From a set of 10 crystals that contain scandium, a crystal with an effective hole mass of 0.58 mₑ, allowing a deviation of 0.05 mₑ, is to be found. Each candidate is calculated individually in VASP at the mBJ level. Relaxed structures from PBEsol served as input for the calculations reported here. Earlier calculations provide the minimum direct gap for each candidate. These values are collected below.

```
candidate          minimum direct gap (eV)
Sc5GaInN7 (Cm)                        2.05
Sc4InN5 (C2/m)                        2.11
YScGaN3 (Imm2)                        2.53
Mg3ScGaO6 (R3m)                       4.66
ScAl2GaO6 (I-42m)                     3.83
Sc5AlGaN7 (Cm)                        2.03
YScAlN3 (Imm2)                        2.03
Sc2BiIO4 (P4/mmm)                     3.20
ScAl2BiO6 (R3)                        3.85
YScIn2O6 (R3)                         4.87
```

Candidates are selected using a trend found in earlier results for crystals that contain scandium: those with a larger minimum direct gap mostly have a larger effective hole mass.

A first calculation is made for YScIn2O6, yielding 1.85 mₑ. A smaller minimum direct gap is sought in the next candidate because the last result lies above the target. This leads to YScGaN3, with 2.53 eV, which gives 0.59 mₑ. This crystal is therefore accepted as the one looked for, and the search is concluded.